The goal is a lattice thermal conductivity at 300 K of 6.81 W/(m K) for NaTlO2 (R-3m), give or take 0.09 W/(m K). The question is what biaxial strain in the (0001) plane gets there. We use PET-MAD-S 1.6 calculations in UPET 0.3.1 to find out. Runs were possible at a fixed set of settings only. These were -3, -2, -1 and 0 %.

The first run is at 0 %. It gives 5.65 W/(m K). The first run sat at one end of the range of settings, and its value was too low. That leaves only settings on one side. The next run uses -2 %. It gives 6.79 W/(m K). The target is reached, and the search ends after two runs.